**Locating a chosen mean nearest-neighbour distance within crystals that contain oxygen**

The aim of this search is a mean nearest-neighbour distance of 2.335 Å within 0.020 Å among 11 crystals that contain oxygen. The mean nearest-neighbour distance of each candidate was calculated individually with MACE-MPA-0+D3(BJ) in MACE. The table below gives the known mean atomic mass for every candidate.

<table>
<tr><th>candidate</th><th>structure</th><th>mean atomic mass (u)</th></tr>
<tr><td>BaO</td><td>rock salt</td><td>76.7</td></tr>
<tr><td>SnO2</td><td>I4_1/amd</td><td>50.2</td></tr>
<tr><td>Lu3GaO6</td><td>R3</td><td>69.1</td></tr>
<tr><td>SrCaO4</td><td>C2/m</td><td>31.9</td></tr>
<tr><td>CaHgO2</td><td>R-3m</td><td>68.2</td></tr>
<tr><td>LaLuTa2O8</td><td>C2</td><td>67.0</td></tr>
<tr><td>Sr3Hf2SnO9</td><td>Cmmm</td><td>58.8</td></tr>
<tr><td>Zr3HfO8</td><td>P-4m2</td><td>48.3</td></tr>
<tr><td>BaSr2Sn3O9</td><td>P4/mmm</td><td>54.2</td></tr>
<tr><td>Hf2GeO6</td><td>C222</td><td>58.4</td></tr>
<tr><td>LuTaO4</td><td>P-4m2</td><td>70.0</td></tr>
</table>

For crystals that contain oxygen, earlier calculations show that the mean nearest-neighbour distance mostly rises with the mean atomic mass: a higher mean atomic mass usually comes with a larger mean nearest-neighbour distance. This guided my choice. For the first candidate, Hf2GeO6, the calculation gives 1.833 Å. Since the result falls short of the target, the next candidate has a higher mean atomic mass. I took BaO (76.7 u) and obtained 2.772 Å. The last two results, joined by a straight line, point to a mean atomic mass of about 68.2 u. Among those left, CaHgO2 is closest, at 68.2 u. It yields 2.088 Å. Drawing a straight line through the two most recent results gives a mean atomic mass of roughly 71.3 u. I therefore calculated LuTaO4 (70.0 u), the nearest candidate left, and obtained 2.106 Å. The closest value I obtained was 2.106 Å, for LuTaO4. Taken together with the rule used to guide the search, the results so far place the mean atomic mass of the wanted crystal between 70.0 u and 76.7 u. Because none of the remaining untried candidates lies in that window, the search ends here without a match.